Locating a prescribed bulk modulus within crystals that contain cadmium

We seek, among 16 crystals that contain cadmium, a crystal whose bulk modulus is 49.79 GPa, to within 2.00 GPa. Candidates are calculated one after another with PBE in the unnamed plane-wave code.

Earlier calculations give the mean nearest-neighbour distance of every candidate. These values are collected in the following table.

| candidate | mean nearest-neighbour distance (Å) |
|---|---|
| Mg2ZnCdS4 (Pm) | 2.4247 |
| ZnCd3O4 (P-43m) | 2.0896 |
| Zn3Cd2Te2S3 (R3m) | 2.5167 |
| Cd2Hg3Te3Se2 (Cm) | 2.7524 |
| CdHgSeS (P3m1) | 2.6171 |
| V2MnCdO7 (C2) | 1.8007 |
| BaSrCd4Sb4 (P2/m) | 3.0248 |
| Cd3Te2Se (P3m1) | 2.7721 |
| CdO (zinc blende) | 2.2233 |
| ZnCd3Te2Se2 (P3m1) | 2.6773 |
| CdTe (wurtzite) | 2.8653 |
| CdTe (rock salt) | 3.0626 |
| ZnCd4Se5 (Imm2) | 2.6025 |
| Cd3Sb2P4 (P-43m) | 2.7041 |
| Cd6TeSe5 (P3m1) | 2.6977 |
| CdAs (NiAs type) | 2.8673 |

Among crystals that contain cadmium, a larger mean nearest-neighbour distance has in earlier results mostly gone together with a lower bulk modulus. The search draws on this tendency.

1. For Cd3Te2Se, the first candidate, the calculation yields 37.59 GPa.
2. Too low a result points to a crystal with a smaller mean nearest-neighbour distance. The choice is ZnCd4Se5, with 2.6025 Å. It yields 46.55 GPa.
3. Through the two latest results we draw a straight line, which meets the target near a mean nearest-neighbour distance of 2.5412 Å. We take Zn3Cd2Te2S3, with 2.5167 Å, and obtain 48.70 GPa.

This value is close enough to the target of 49.79 GPa. The search among the crystals ends here.